This section finds the share of Rb replaced by Cs at which the volume per atom of RbH (rock salt) comes to 27.1 Å³, within 0.3 Å³, using calculations with r2SCAN in GPAW 26.7.0. Calculations are available only at 0, 25, 50, 75 and 100 %.

The search begins at 75 %, which gives 31.3 Å³. That is too high. To find out which way the value moves, a second run is made at 25 %, and it gives 28.6 Å³.

That moved toward the target without reaching it. The next run goes further, to 0 %, and gives 27.0 Å³. The target is reached within the tolerance, and the search finishes here. To hit exactly 27.1 Å³, interpolation between the runs suggests a setting of about 1.6 %.

The table below lists all of these runs in the order in which they were made.

| share replaced (%) | volume per atom (Å³) |
|---|---|
| 75 | 31.3 |
| 25 | 28.6 |
| 0 | 27.0 |